Searching among crystals that contain indium for a target Young's modulus

Goal: find which of 8 crystals that contain indium has a Young's modulus of 124 GPa, within 7 GPa. We calculate the Young's modulus one candidate at a time with MACE-MPA-0 in MACE 0.3.16. Earlier calculations give the volume per atom for all candidates, collected in this table.

| candidate | volume per atom (Å³) |
|---|---|
| Zr6InCoSb (P-62m) | 21.347 |
| InB5Sb4P2 (P3m1) | 18.609 |
| YIn4N5 (C2/m) | 13.398 |
| AlGaInN3 (Cc) | 12.513 |
| In3SbN2 (Imm2) | 20.609 |
| Al2Ga3InSb4As2 (C2) | 23.151 |
| GaIn3Sb3P (Cm) | 32.025 |
| YScIn2N4 (R3m) | 13.181 |

For crystals that contain indium, past results show volume per atom and Young's modulus mostly moving in opposite directions: a larger volume per atom, a lower Young's modulus. That steers the search.

YScIn2N4 goes first and gives 234 GPa. Too high, so we chose Zr6InCoSb, with a larger volume per atom of 21.347 Å³. It gives 124 GPa. This one fits 124 GPa within the tolerance, so the search ends here after two runs.